Using PET-MAD-S 1.6 in UPET 0.3.1, I looked for the biaxial strain in the (001) plane at which the density of La2Ga3Ir2Sb3 (Cm) equals 8.814 g/cm³ to within 0.010 g/cm³. The settings available to me were limited to -1, 0, +1 and +2 %.

At -1 %, the result is 9.086 g/cm³. So far the value was too high. It is well established that stretching a crystal usually lowers its density, so the next setting to try was +1 %, and it gave 8.907 g/cm³.

The linear estimate from the last two runs is about +2.0 %. The nearest setting I can use is +2 %, which gives 8.818 g/cm³. That result lies within the tolerance, so three runs were all it took.

The table below lists every run I have just described, in the order in which I carried them out.

```
strain (%),density (g/cm³)
-1,9.086
1,8.907
2,8.818
```